## Finding a given Young's modulus within crystals of space group P-3m1 that contain oxygen

Among 12 crystals of space group P-3m1 that contain oxygen, one with a Young's modulus of 94 GPa, within 5 GPa, is sought. Each candidate gets a separate SevenNet-l3i5 calculation in SevenNet. The table lists the formation energy for each candidate, taken from earlier calculations.

```json
[
  {"candidate": "AlGaCu2O4", "formation energy (eV/atom)": -1.70},
  {"candidate": "Sr3HfNb2O9", "formation energy (eV/atom)": -2.93},
  {"candidate": "Ba3HfSn2O9", "formation energy (eV/atom)": -2.60},
  {"candidate": "AlGaAu2O4", "formation energy (eV/atom)": -1.53},
  {"candidate": "Al2GaInO6", "formation energy (eV/atom)": -2.32},
  {"candidate": "Ba3TiSn2O9", "formation energy (eV/atom)": -2.49},
  {"candidate": "AlGaAg2O4", "formation energy (eV/atom)": -1.59},
  {"candidate": "Ga3InCu4O8", "formation energy (eV/atom)": -1.25},
  {"candidate": "ZnCu2SiO4", "formation energy (eV/atom)": -1.04},
  {"candidate": "Ag8O3F", "formation energy (eV/atom)": -0.18},
  {"candidate": "LaYAl2O6", "formation energy (eV/atom)": -3.15},
  {"candidate": "Sr3HfTi2O9", "formation energy (eV/atom)": -3.21}
]
```

Earlier results for crystals of space group P-3m1 that contain oxygen show that a higher formation energy mostly goes with a lower Young's modulus. This guides the choice.

First calculated is Ba3HfSn2O9: 229 GPa.

Too high, so the search moves to a higher formation energy and takes Ag8O3F (-0.18 eV/atom), which yields 74 GPa.

A lower formation energy should raise the result, so ZnCu2SiO4 (-1.04 eV/atom) follows and gives 97 GPa.

This crystal is the one sought, and the search ends.